The task is to find, among 15 crystals that contain carbon, one with a minimum direct gap of 0.5 eV, give or take 0.1 eV. Each candidate is calculated in turn with r2SCAN in VASP 6.6.1. The crystal structures were relaxed beforehand with PBEsol.

We already know the mean atomic mass of all candidates. Here it is:

| candidate | mean atomic mass (u) |
|---|---|
| Ga2CS (R3m) | 46 |
| Si5GeC6 (P3m1) | 24 |
| SnCO4 (P2) | 32 |
| Ca4CI4 (I4/mmm) | 76 |
| Si3GeC4 (Cm) | 26 |
| CaH2CClO3 (C2/m) | 17 |
| LiAgB2C2 (P-3m1) | 27 |
| SiSnC2 (R3m) | 43 |
| Al2TeC (R3m) | 48 |
| LiAgSe3C (Cc) | 61 |
| Fe3RuC4 (R3) | 40 |
| HfSi3C4 (P3m1) | 39 |
| GeSiC2 (P3m1) | 31 |
| ZrSi3C4 (P3m1) | 28 |
| Si3C5 (P-43m) | 18 |

Earlier results for crystals that contain carbon show a pattern. Those with a higher mean atomic mass mostly have a smaller minimum direct gap. That helps steer the search.

The first candidate is Ga2CS. Its minimum direct gap comes out at 1.5 eV. This is above the target. A candidate with a higher mean atomic mass should help, and LiAgSe3C has one, at 61 u. Its result is 1.5 eV. The result is too high. The next pick is Ca4CI4, with a higher mean atomic mass of 76 u. It returns 0.4 eV. That makes this crystal the answer. It took three runs to find it.